Pressure and the band gap of BeSO4 (I-4)

HSE06@PBE calculations in GPAW locate the pressure that gives BeSO4 (I-4) a band gap of 9.35 eV, within 0.03 eV. A prior PBE relaxation fixes the structures used here. We can run calculations only at 0, 2, 4, 6 and 8 GPa.

We start at 0 GPa and obtain 8.91 eV.

Because the first run sits at an end of the range and falls short, the search continues on the one remaining side. Setting 4 GPa follows and yields 9.21 eV.

A linear estimate from the last two results points to roughly 5.9 GPa, so the next run goes to 6 GPa, the closest available setting, and returns 9.34 eV.

This lies within the tolerance around the target of 9.35 eV, so the search stops after three runs.